The aim is to find the thickness of a film with (100) faces at which Ti3Cr2N5 (C2/m) has a maximum atomic spin moment of 1.018 μB, to within 0.050 μB. Calculations use PBEsol in the unnamed plane-wave code. The setting can take the values 4.2, 8.4, 12.6 and 16.7 Å, and runs at intermediate settings are not possible.

Starting from 12.6 Å, the calculation returns 1.921 μB. This is too high, and one run does not show which way to go. A second run at 4.2 Å gives 1.015 μB. This is within the tolerance, so the search stops here.